The question is which of 9 crystals of space group P2_1/c reaches a band gap of 5.0 eV, give or take 0.1 eV. Each candidate gets its own HSE06@PBE calculation in GPAW. All structures had already been relaxed with r2SCAN before these calculations. We start from the mean atomic mass of each candidate, which is already known:

```
candidate  mean atomic mass (u)
Mg3WO6                     35.3
BaZrAl2O6                  37.9
SiPb2Se4                  108.3
HgP4                       64.9
HfSiO4                     45.1
K2GeBr6                    70.0
HfZn2SiO6                  43.3
NbGaO4                     37.8
HfSnO4                     60.2
```

For crystals of space group P2_1/c, a higher mean atomic mass has mostly gone with a smaller band gap in earlier results, so that's a useful guide here.

We start with HfZn2SiO6, and its band gap comes out at 5.2 eV.

The value being too high, the search turns to HfSnO4, which has a higher mean atomic mass (60.2 u). Its calculated value is 4.4 eV.

From a straight line through the last two results, the target sits at about 47.5 u in mean atomic mass. Nearest of the remaining candidates is HfSiO4 (45.1 u), which gives 5.0 eV.

So this is the crystal we were looking for.